## A search over biaxial strain in the (010) plane for a target density in W3MoSe8 (Imm2)

The question is at which biaxial strain in the (010) plane the density of W3MoSe8 (Imm2) reaches 8.800 g/cm³, within 0.020 g/cm³. We answer it with MACE-MPA-0+D3(BJ) calculations in MACE. For this question, only the settings -1.6, -0.8, 0, +0.8 and +1.6 % are open to us in the runs.

We begin with 0 %, which yields 8.592 g/cm³.
Known from physics: stretching a crystal usually lowers its density. With the current value too low, the search moves to -1.6 % and obtains 8.805 g/cm³.
The target is reached within the tolerance after two runs, and the search is complete.